This search concerned the strain along [001] under uniaxial stress needed for SrS (rock salt) to reach a uniaxial stress of 0.500 GPa, within 0.100 GPa. The uniaxial stress was calculated with MACE-MPA-0, using MACE. The calculations were restricted to the settings -1, -0.5, +0.5 and +1 %, and no other values were accessible.

The first value obtained, at +1 %, was 0.946 GPa. The value so far was too high. Since more stretching needs more tensile stress, the next run used -0.5 %, which gave -0.514 GPa. A linear estimate from the last two runs put the target at about +0.54 %, so the next run was made at the nearest available setting, +0.5 %. It gave 0.491 GPa. This was within the tolerance, and the search ended there.

The runs were recorded as follows, listed in the order of execution.

```
strain (%)  uniaxial stress (GPa)
1                           0.946
-0.5                       -0.514
0.5                         0.491
```